Matching a wanted elastic constant C13 in InAlN2 (R3m) by changing the biaxial strain in the (0001) plane

At what biaxial strain in the (0001) plane does InAlN2 (R3m) reach an elastic constant C13 of 72.42 GPa, to within 2.00 GPa? I run PBEsol calculations in Quantum ESPRESSO 7.5 to answer that. Keep in mind that the setup allows -3, -1.5, 0, +1.5 and +3 % and nothing else.

I start at 0 % and get 88.64 GPa.

The value is too high. With only one run I cannot tell the direction, so I try +3 % next and get 72.50 GPa. That result is close enough to 72.42 GPa, and the search ends after two runs.